The question is at which biaxial strain in the (100) plane the mean nearest-neighbour distance of Sn8Te7S (Pmmm) reaches 3.0411 Å, within 0.0030 Å. We answer it with PBEsol calculations in VASP 6.6.1. Any run has to use one of -3, -2, -1 and 0 %. Settings in between are not available.

Starting from 0 %, we obtain 3.0572 Å. The current value is too high, and stretching a crystal usually moves its atoms apart. So the next run uses -2 %. The result is 3.0152 Å. A straight line through the last two runs reaches the target at about -0.8 %. The nearest available setting is -1 %, and it gives 3.0401 Å. That is within the tolerance, so the search stops here.